It was to be found which of 8 films with (110) faces that contain germanium reaches an ionisation energy of 4.2 eV, within 0.1 eV. For this, the candidates were calculated one at a time with PBE, using CP2K. Before these calculations, the structures were relaxed with PBEsol.

For each candidate the band gap was known beforehand from earlier calculations, as shown in the following table.

```json
[
  {"candidate": "TiPtGe(110)", "crystal structure": "half-Heusler", "film": "12.5 Å", "band gap (eV)": 0.160},
  {"candidate": "Ge(110)", "crystal structure": "Ia-3", "film": "4.9 Å, H-capped", "band gap (eV)": 1.399},
  {"candidate": "GeSe2(110)", "crystal structure": "I-42d", "film": "14.3 Å", "band gap (eV)": 1.341},
  {"candidate": "Zn2GeO4(110)", "crystal structure": "I-42d", "film": "10.1 Å", "band gap (eV)": 1.787},
  {"candidate": "GeSnO4(110)", "crystal structure": "I4_1md", "film": "9.2 Å", "band gap (eV)": 1.622},
  {"candidate": "SiGeO4(110)", "crystal structure": "I4_1md", "film": "4.3 Å", "band gap (eV)": 3.193},
  {"candidate": "SiGe(110)", "crystal structure": "zinc blende", "film": "3.9 Å, H-capped", "band gap (eV)": 2.284},
  {"candidate": "Si3Ge(110)", "crystal structure": "Pmn2_1", "film": "10.4 Å, H-capped", "band gap (eV)": 1.388}
]
```

In the search, use was made of earlier results for films with (110) faces that contain germanium, which show that a higher ionisation energy is mostly found together with a larger band gap.

The first calculation was done for Zn2GeO4(110) and gave an ionisation energy of 7.8 eV. The result exceeded the target, and TiPtGe(110), whose band gap was 0.160 eV, was chosen for its smaller band gap. It gave 4.2 eV. This lies within the tolerance, and the search was stopped after two runs, with this crystal as the result.